## Search among chlorine-doped crystals that contain nitrogen for a crystal with a prescribed substitution energy

The question addressed was which of 10 chlorine-doped crystals that contain nitrogen attains a substitution energy of 5.5 eV, within 0.3 eV. The substitution energy was calculated successively for single candidates, using r2SCAN with the unnamed code.

The candidates are listed below together with their distance to the site's neighbours, taken from earlier calculations.

```
candidate  crystal structure                      defect  mean distance to neighbours (Å)
Nb2CN                  P-6m2  Cl-doped, cell of 48 atoms                            2.379
WMoN2                   P3m1  Cl-doped, cell of 32 atoms                            2.341
AlN                 wurtzite  Cl-doped, cell of 72 atoms                            2.388
Zr2CN                   R-3m  Cl-doped, cell of 32 atoms                            2.540
Nb5C2N3                P-6m2  Cl-doped, cell of 40 atoms                            2.390
Hf3TiC2N2               P4mm  Cl-doped, cell of 32 atoms                            2.520
HfWN2                  P-6m2  Cl-doped, cell of 36 atoms                            2.370
MoN                   P6_3mc  Cl-doped, cell of 32 atoms                            2.419
BN                  wurtzite  Cl-doped, cell of 72 atoms                            1.852
MgSiN2                Pna2_1  Cl-doped, cell of 32 atoms                            2.285
```

Among chlorine-doped crystals that contain nitrogen, a larger distance to the site's neighbours has mostly been found together with a lower substitution energy in earlier results. The choice of the next candidate is guided by this.

For Cl-doped WMoN2, calculated first, the result was 4.6 eV. The value falls short of the target. Accordingly, Cl-doped MgSiN2, whose distance to the site's neighbours is smaller at 2.285 Å, was calculated next and yielded 5.6 eV. This crystal is therefore the one that was sought, and the search is ended.